To find which of 10 films that contain indium reaches an ionisation energy of 4.64 eV within 0.02 eV, the ionisation energy is calculated for one candidate after another with PBEsol in GPAW. The table lists the band gap of every candidate, taken from earlier calculations.

```
candidate,crystal structure,film,band gap (eV)
GaIn3Sb2As2(010),Cm,8.8 Å,0.8
In3Sb2As(100),I-4m2,4.5 Å,0.9
In2Te5(100),I4/m,8.0 Å,1.2
In5As3P2(110),–,"11 Å, P at the surface",0.7
In2AsP(110),–,"9 Å, P at the surface",0.9
Ga3InAs4(010),Cm,8.2 Å,1.3
In5Sb3As2(110),–,"12 Å, As at the surface",0.4
Ga2InSb3(11-20),P3m1,4.4 Å,1.0
Al2GaInSb4(010),Cm,11.0 Å,0.5
GaInAsP(11-20),P3m1,8.1 Å,1.5
```

In earlier results for films that contain indium, the ionisation energy is mostly higher when the band gap is larger. This is used to choose the next candidate.

The first candidate is In2AsP(110), with a calculated ionisation energy of 5.13 eV.

This is too high, so the next candidate has a smaller band gap: In5Sb3As2(110), with 0.4 eV. It gives 4.65 eV.

This is the crystal that was looked for, after two runs.